For K2BrCl (P4/mmm), the task is to find the biaxial strain in the (001) plane at which the effective hole mass comes to 1.39 mₑ, give or take 0.01 mₑ. The runs were done with PBE+D4 in CP2K. Since the calculations can only be done at -1, 0, +1 and +2 %, the question really comes down to which of these settings gets closest.

I started at 0 %, which gives 1.44 mₑ.

Too high so far. To see which way the value moves, a second run was made at +2 %, with the result 1.54 mₑ.

If the value changed linearly, the target would be reached near −1.0 %. So the next run is at −1 %, the nearest setting available, giving 1.39 mₑ.

This result is within the tolerance, which ends the search.